I wanted to know at which strain along [0001] under uniaxial stress the volume per atom of Hf3TiW8 (R3m) would come to 18.29 Å³, within 0.01 Å³. This was worked out with PET-OMat-S calculations in UPET. Because runs were possible at -1.6, -0.8, 0, +0.8 and +1.6 % only, the search was restricted to this set of settings.

The first run, at 0 %, gave 18.17 Å³. At this point the value was too low. From physics, stretching a crystal usually gives it more volume. Following this, +0.8 % was run next and gave 18.23 Å³. A linear estimate based on the last two runs gave about +1.60 %. The run at the nearest available setting, +1.6 %, gave 18.29 Å³. Since this lay within the tolerance, no further runs were needed, and three runs had been made in total.